Which of 17 films that contain lithium has an ionisation energy of 6.9 eV, within 0.1 eV? The ionisation energy is calculated with r2SCAN in the unnamed plane-wave code for one candidate at a time.

Earlier calculations provide the band gap for all candidates. These values are collected below.

```
candidate            crystal structure                     film  band gap (eV)
LiBr(001)                    rock salt                   13.8 Å           5.75
Li2NbBiO6(11-20)                   R-3                    7.9 Å           1.55
LiF(110)                     rock salt                   10.1 Å           6.95
LiTaO3(11-20)                      R3c                   10.3 Å           4.02
Li2GeO3(100)                    Cmc2_1                   14.5 Å           4.50
Li9Bi2Sb(001)                     Immm                   14.0 Å           1.16
LiGeBO4(100)                       I-4                    9.0 Å           4.12
LiAgF4(001)                     P2_1/c                    8.1 Å           1.51
Li2PdO2(010)                      Immm                    7.6 Å           1.33
Li5Ga5Te8Se2(11-20)                  –  11 Å, Se at the surface           1.10
LiLaTiO4(100)                   P4/nmm                    5.6 Å           2.27
LiAgCl2(10-10)                    R-3m                    6.4 Å           1.79
Li2TaSbO6(11-20)                   R-3                   10.4 Å           3.00
LiCl(110)                    rock salt                    8.9 Å           5.80
Li2HIO(001)                       Pnma                   13.0 Å           4.40
LiInO2(100)                   I4_1/amd                    6.5 Å           2.34
Li2ClF(11-20)                     P3m1                   14.2 Å           6.19
```

Earlier results for films that contain lithium show that those with a larger band gap mostly have a higher ionisation energy. This guides the choice of candidates.

The first candidate is Li9Bi2Sb(001), with an ionisation energy of 4.0 eV. Because the result is too low, LiBr(001) is calculated next. Its band gap of 5.75 eV is larger, and it yields 6.9 eV. With this result the search for a crystal matching 6.9 eV is complete.